Search for the thickness of a film with (100) faces that brings the ionisation energy of SiO2 (rutile) to 9.92 eV, within 0.01 eV. The values are calculated with HSE06@PBE in GPAW 26.7.0. Before these calculations, the structures were relaxed with r2SCAN. The set of possible settings is fixed. It consists of 6.3, 8.4, 10.5 and 12.6 Å.

First run: 8.4 Å, giving 10.01 eV. The result exceeds the target. To find the direction, a second run is made at 12.6 Å. Result: 9.92 eV. The target was 9.92 eV. This result is within the tolerance, so the search ends.